We want to find the biaxial strain in the (0001) plane at which Se (P3_221) attains a strain normal to the plane of 0.250 %, to within 0.050 %. This is done with a series of calculations using r2SCAN+D3(BJ) in GPAW. In answering it, we can draw only on calculations at -1, -0.5, +0.5 and +1 %, the settings at which runs are possible.

A first calculation at +0.5 % returns -0.229 %. The result up to this point is too low. It is known that a crystal that is stretched in a plane usually gets thinner across it, so the setting has to be shifted accordingly, and with -1 % the calculation gives 0.503 %. A linear estimate from the last two runs places the target at roughly -0.48 %, so the next run is at the nearest available setting, -0.5 %. It gives 0.256 %. The run at -0.5 % gives 0.256 %, which meets the target of 0.250 %. In total, three runs were needed.